Finding the biaxial strain in the (001) plane that gives V2H (C2/m) a target in-plane stress

Goal: an in-plane stress of 3.8 GPa (tolerance 0.8 GPa) for V2H (C2/m), by adjusting the biaxial strain in the (001) plane. Method: PBE in GPAW 26.7.0. Calculations can be carried out at -3, -1.5, +1.5 and +3 % and at no other setting.

At -1.5 %, the first result was -4.2 GPa.

The last value was too low. Because more stretching needs more tensile stress, I chose +1.5 % for the next run, and it gave 4.0 GPa. The result lies within the tolerance of the target, so no further runs are needed.